# Tuning the density of ZrHf3O8 (Pmm2) by biaxial strain in the (100) plane

This exercise finds the biaxial strain in the (100) plane giving ZrHf3O8 (Pmm2) a density of 9.357 g/cm³, within 0.010 g/cm³. All runs are PBEsol calculations in VASP. The choice of settings is limited to 0, +0.75, +1.5 and +2.25 %.

The search begins at 0 %, with a result of 9.611 g/cm³. It is known that stretching a crystal usually lowers its density. The value so far is too high, so the next run uses +1.5 %, with a result of 9.437 g/cm³. Fitting a straight line to the last two results puts the target near +2.19 %. The run at +2.25 %, the nearest setting, gives 9.352 g/cm³. The deviation from the target of 9.357 g/cm³ is within the tolerance, so no further runs are needed.